The question is which of 9 films with (010) faces has a density of states near the Fermi level within 0.02 states/eV per atom of 0.59 states/eV per atom. PBEsol calculations in Quantum ESPRESSO are done for one candidate at a time. From earlier calculations, the mean nearest-neighbour distance of each candidate is known. The values are given in the following table.

| candidate | crystal structure | film | mean nearest-neighbour distance (Å) |
|---|---|---|---|
| Ta2W(010) | Fmmm | 11.5 Å | 2.74 |
| ScTaPt2(010) | Amm2 | 4.4 Å | 2.60 |
| PdPtSiGe(010) | Pmc2_1 | 12.2 Å | 2.44 |
| HfTa2V2C5(010) | Immm | 4.4 Å | 2.09 |
| CuAsS(010) | Pnma | 7.5 Å | 2.23 |
| MoP4(010) | C2/c | 11.1 Å | 2.24 |
| YAl3Ni(010) | Pnma | 8.0 Å | 2.50 |
| Pt3Ge(010) | C2/m | 11.7 Å | 2.48 |
| YMgRu(010) | Cmcm | 9.1 Å | 2.75 |

Earlier results for films with (010) faces show that those with a larger mean nearest-neighbour distance mostly have a higher density of states near the Fermi level. This was used to guide the choice.

The first calculation is for ScTaPt2(010) and gives 0.91 states/eV per atom. Since the value is too high, the next candidate should have a smaller mean nearest-neighbour distance. MoP4(010) (2.24 Å) is chosen and gives 0.50 states/eV per atom. The value is below the target, and PdPtSiGe(010), with a larger mean nearest-neighbour distance of 2.44 Å, is tried next. It gives 0.39 states/eV per atom. Contrary to the rule of thumb, PdPtSiGe(010) gives a value further from the target, so mean nearest-neighbour distance is not the only factor. Because the result is too low, YAl3Ni(010) is calculated next, as its mean nearest-neighbour distance of 2.50 Å is larger. It gives 0.59 states/eV per atom. This crystal is therefore the one that was looked for.